### Tuning the volume per atom of Cr2B (I4/mcm) by share of B replaced by C

The target is a volume per atom of 9.22 Å³ for Cr2B (I4/mcm), with a tolerance of 0.02 Å³. The setting varied is the share of B replaced by C. Each run uses r2SCAN-L in VASP. The set of possible settings was limited to 0, 25, 50, 75 and 100 %.

A first calculation at 75 % returns 8.98 Å³. The value falls short of the target. A second run at 100 % is needed to find the direction. It yields 8.92 Å³. Reversing direction, we run at 50 %. It returns 9.04 Å³. The result moved toward the target but fell short. We continue to 25 %. This gives 9.13 Å³. A straight line through the last two runs reaches the target at about 0 %. The nearest available setting is 0 %. It gives 9.23 Å³. The result falls within the tolerance. In total, the search took five runs.